Using VASP 6.6.1 and LAK, the ionisation energy of 12 films that contain indium is calculated one candidate at a time until a value of 4.635 eV within 0.070 eV is found. The geometries used here were obtained from an earlier relaxation with PBE. Listed below is the band gap of every candidate, as known from earlier calculations.

```
candidate           crystal structure                     film  band gap (eV)
Al2InP3(010)                        –   12 Å, P at the surface            1.7
Sc3In2N5(001)                       –  11 Å, In at the surface            0.9
GaIn4Sb3As2(11-20)                R3m                    9.0 Å            1.0
InAgSe2(110)                    I-42d                   10.9 Å            1.4
InSb(10-10)                  wurtzite                   16.2 Å            0.7
Al2InSbP2(010)                      –  12 Å, Sb at the surface            0.7
GaInSb2(11-20)                   P3m1                    9.1 Å            1.2
In2BiSb(11-20)                    R3m                    9.5 Å            0.6
In2PN(11-20)                     P3m1                    3.9 Å            1.9
AlInAs2(11-20)                    R3m                    8.4 Å            1.7
InP(110)                  zinc blende                   10.5 Å            1.7
YScInN3(010)                        –    7 Å, Y at the surface            1.7
```

Earlier results for films that contain indium show that those with a larger band gap mostly have a higher ionisation energy. For films that contain indium, this is used to guide the choice. Calculation of the first candidate, InAgSe2(110), yields 5.907 eV. With the result too high, In2BiSb(11-20) is calculated next, as its band gap of 0.6 eV is smaller. The value obtained is 4.468 eV. As the last value lies below the target, InSb(10-10), with a larger band gap of 0.7 eV, follows. It yields 4.678 eV. This crystal is therefore the one sought, and the search ends after three runs.